Which of 10 crystals of space group P-6m2 that contain chlorine has a band gap of 0.874 eV, within 0.040 eV? The candidates are calculated one by one with PBEsol in VASP. The table below gives, for each candidate, the formation energy from earlier calculations.

| candidate | formation energy (eV/atom) |
|---|---|
| Cs2TiPCl | −0.778 |
| Zn2BrCl3 | −0.871 |
| Fe2AsCl | 0.043 |
| CsRbNi2Cl6 | −1.239 |
| KSr2AsCl2 | −1.694 |
| KNbNCl | −0.601 |
| NaSr2AsCl2 | −1.610 |
| Cs3BrCl2 | −1.945 |
| Cu2NCl | 0.475 |
| Cs4PCl | −0.736 |

For crystals of space group P-6m2 that contain chlorine, earlier results indicate that the band gap is mostly smaller where the formation energy is higher. The choice of the next candidate follows this. The search begins with Cs3BrCl2, which gives 4.459 eV. The result lies above the target. Moving to a higher formation energy, the next candidate is Fe2AsCl, at 0.043 eV/atom, and it gives 0.000 eV. A straight line through the last two results puts the target at a formation energy of about −0.347 eV/atom. Of those left, KNbNCl comes nearest (−0.601 eV/atom), and it gives 0.000 eV. Since the value is too low, a candidate with a lower formation energy follows, namely CsRbNi2Cl6 with −1.239 eV/atom. The calculation gives 0.881 eV. This identifies the crystal sought, after four runs.